This section finds the thickness of a film with (111) faces at which the density of states near the Fermi level of TaCo3 (Cu3Au type) comes to 1.4 states/eV per atom, within 0.1 states/eV per atom, using calculations with PBE in Quantum ESPRESSO. Calculations are available only at 4.2, 6.3, 8.4 and 10.5 Å.

Starting at 8.4 Å, the result is 1.6 states/eV per atom. This is above the target. One run does not show which way to go, so a second run is made at 6.3 Å. It gives 1.7 states/eV per atom.

That moved away from the target. The next run therefore goes to the other side, at 10.5 Å, and gives 1.4 states/eV per atom. This meets the target of 1.4 states/eV per atom within the tolerance, which ends the search.